Search for the pressure at which P (R-3m) reaches a target band gap

The target is a band gap of 0.864 eV for P (R-3m), with an accepted deviation of 0.100 eV. The required pressure is found from a series of HSE06+D3 calculations in VASP. Calculations can be performed only at 0, 2, 4 and 6 GPa.

At 0 GPa, a value of 3.715 eV is obtained in the first run. The first run was made at the extreme setting of the range, and the value obtained there was too high. Only settings on one side remain, so 4 GPa is run next. It gives 1.565 eV. The last two runs are joined by a straight line, which meets the target at roughly 5.3 GPa. A run at 6 GPa, the nearest available setting, yields 0.881 eV. With this result inside the tolerance, the search is complete after three runs.